For MnCo2Pb (Heusler), the task is to find the strain along [001] under uniaxial stress at which the uniaxial stress comes to 1.82 GPa, give or take 0.20 GPa. The runs were done with r2SCAN in VASP. One thing to be aware of is that the setting cannot be varied freely. Runs are possible at -1.5, -0.75, +0.75 and +1.5 % and at no other values.

Starting at −0.75 %, the value is −0.89 GPa. The current result is too low, and more stretching needs more tensile stress. Putting those two together, the next setting to try was +0.75 %. It gave 0.87 GPa. The last two points, joined by a straight line, hit the target at about +1.56 %. The nearest setting to that is +1.5 %, which comes out at 1.75 GPa. This is close enough to the target of 1.82 GPa, and the search ends after three runs.